Search for a target Young's modulus among crystals with the rock-salt structure that contain phosphorus

The aim is to identify, among 9 crystals with the rock-salt structure that contain phosphorus, a crystal whose Young's modulus is 212.31 GPa to within 3.00 GPa. Candidates are calculated one after another with MACE-MPA-0 using MACE 0.3.16.

Earlier calculations give the following values of mean nearest-neighbour distance for the candidates.

```
candidate  mean nearest-neighbour distance (Å)
ScP                                       2.66
YP                                        2.83
PrP                                       2.97
InP                                       2.76
GaP                                       2.56
AlP                                       2.53
NbP                                       2.48
TiP                                       2.46
LaP                                       3.03
```

For crystals with the rock-salt structure that contain phosphorus, earlier results indicate that mean nearest-neighbour distance and Young's modulus mostly move in opposite directions. Candidates with a larger mean nearest-neighbour distance are therefore expected to have a lower Young's modulus.

1. The first calculation, for NbP, yields 195.07 GPa.
2. Too low, so the search moves to a smaller mean nearest-neighbour distance. TiP, with 2.46 Å, gives 212.52 GPa.

This crystal is the one that was sought, and the search ends here.